For GaInP2 (R3m), the share of P replaced by Sb was sought at which the mean nearest-neighbour distance equalled 2.62 Å to within 0.02 Å. All runs used SevenNet-l3i5 in SevenNet. The calculations could be set up at 0, 25, 50, 75 and 100 % and at no other settings.

A first calculation at 50 % returned 2.50 Å. This was too low. With only one run, the direction was not yet known, so a second run was made at 25 %. It gave 2.47 Å. The last step went the wrong way, so the next run was at 100 %, on the other side. It gave 2.75 Å. By linear estimate from the two latest runs, the target lay near 65 %. The next run used 75 % and gave 2.62 Å. The result met the target of 2.62 Å within the tolerance, so no further runs were made.

A complete log of the runs, in order of execution, follows.

| share replaced (%) | mean nearest-neighbour distance (Å) |
|---|---|
| 50 | 2.50 |
| 25 | 2.47 |
| 100 | 2.75 |
| 75 | 2.62 |